Among 14 crystals that contain ruthenium, we look for a mean nearest-neighbour distance of 2.293 Å with a tolerance of 0.010 Å. The mean nearest-neighbour distance of each candidate is calculated with PET-OMat-S in UPET, one at a time. Below, the candidates are listed together with their mean atomic mass, which is known beforehand.

```
candidate,structure,mean atomic mass (u)
CoRu5,P-6m2,94.0
TiNbAl3RhRu4,Amm2,72.9
AlNiRu2,F-43m,72.0
HfTi2RuO8,P2,41.9
Zr2NbRu3Si3,Amm2,73.6
Al7CuRu8,I4/mmm,66.3
Co2PdRuSi8,R3m,45.8
GaRu3,Fm-3m,93.2
Ru4SiSn3,R3,98.6
AlCuRu,I4mm,63.9
AlCuRu2,Heusler,73.2
Ir5Ru3,Amm2,158.0
AlNiRhRu,F-43m,72.4
MnRuP2,P2_1/m,54.5
```

Earlier results for crystals that contain ruthenium show that those with a higher mean atomic mass mostly have a larger mean nearest-neighbour distance. This rule guides the choice of the next candidate. Starting with Al7CuRu8, we obtain 2.588 Å. To lower the result, we choose a lower mean atomic mass. The candidate HfTi2RuO8 (41.9 u) gives 1.964 Å. Linear estimate from the last two results: mean atomic mass about 54.8 u. The nearest remaining candidate, MnRuP2 at 54.5 u, gives 2.295 Å. The value is within the tolerance. This crystal is therefore the one sought, and the search ends after three runs.